Target: a mean nearest-neighbour distance of 1.9227 Å ± 0.0007 Å for ZrCS (C2/m), by adjusting the biaxial strain in the (001) plane. Calculations: PBE, VASP. Only the settings -2, -1, 0, +1 and +2 % are available for runs.

At 0 %, the calculation gives 1.9164 Å. The current result is too low, and stretching a crystal usually moves its atoms apart. The search therefore moves to +1 % and obtains 1.9197 Å. A linear estimate from the last two points puts the target near +1.9 %. We run at +2 %, the closest setting, and get 1.9230 Å. The result lies within the tolerance, and the search ends after three runs.

Below is the full list of runs described above, in chronological order.

| strain (%) | mean nearest-neighbour distance (Å) |
|---|---|
| 0 | 1.9164 |
| 1 | 1.9197 |
| 2 | 1.9230 |